Question: at which biaxial strain in the (001) plane does the volume per atom of Cs2NaAlCl6 (Fm-3m) reach 25.4 Å³, within 0.1 Å³? Answered by calculations with PBEsol in GPAW. Only the following settings are open for runs: -3, -2, -1 and 0 %.

Initial setting 0 %. Result: 26.4 Å³. The value is too high. Stretching a crystal usually gives it more volume, so the search moves to -2 %, which gives 25.7 Å³. Straight-line estimate: -2.9 %. Next run at the nearest available setting, -3 %. Result 25.4 Å³. That meets the target 25.4 Å³ within tolerance. Search stopped after three runs.

Each of the runs above appears in the following table, earliest first.

```json
[
  {"strain (%)": 0, "volume per atom (Å³)": 26.4},
  {"strain (%)": -2, "volume per atom (Å³)": 25.7},
  {"strain (%)": -3, "volume per atom (Å³)": 25.4}
]
```